**Setting the lattice parameter c of Pd6Si2Ge (P-6) by means of pressure**

The task is to find the pressure at which the lattice parameter c of Pd6Si2Ge (P-6) reaches 3.4481 Å, within 0.0050 Å. Calculations with PW91 in VASP answer this. Calculations are available only at 0, 3, 6 and 9 GPa.

The starting point is 0 GPa. There the value is 3.4922 Å. A result that is too high calls for a change of setting. The change is chosen because pressure usually shortens the lattice parameters. 3 GPa is taken next. It yields 3.4627 Å. The change was in the right direction but too small. So the search moves on to 6 GPa. The value there is 3.4365 Å. No setting meets the tolerance. The target of 3.4481 Å falls between the results for 3 GPa and 6 GPa. These two settings are neighbours. 6 GPa comes closest, at 3.4365 Å. Linear interpolation puts the target at about 4.7 GPa.